Among 12 crystals of three elements, we seek one with an effective electron mass of 0.425 mₑ to within 0.030 mₑ, calculating the effective electron mass with PBEsol in VASP for one candidate at a time.

The candidates are listed below together with their band gap, as obtained in earlier calculations.

| candidate | structure | band gap (eV) |
|---|---|---|
| Zn3HgTe4 | Cm | 0.6 |
| CdPbTe2 | R3m | 0.8 |
| Sc3Ga5N8 | I-4m2 | 2.1 |
| TiNiSi | half-Heusler | 0.8 |
| MgZn4S5 | I-4 | 2.3 |
| ZnHgS2 | Pmc2_1 | 0.5 |
| Na4HgSb2 | R-3m | 0.6 |
| Ga2In5P7 | R3m | 0.6 |
| Cs3KCl4 | Pm-3m | 4.7 |
| Ge3N2O3 | Cmc2_1 | 1.4 |
| Li4PH | I4_1/a | 1.1 |
| CsS3Br | R3m | 1.4 |

In the case of crystals of three elements, earlier work shows that a larger band gap is largely associated with a larger effective electron mass, and the search is steered accordingly.

1. The search starts with MgZn4S5, yielding 0.188 mₑ.
2. Since the result lies below the target, the next candidate should have a larger band gap. The choice is Cs3KCl4 (4.7 eV), giving 0.427 mₑ.

The result agrees with 0.425 mₑ within the tolerance, so this crystal is the one sought.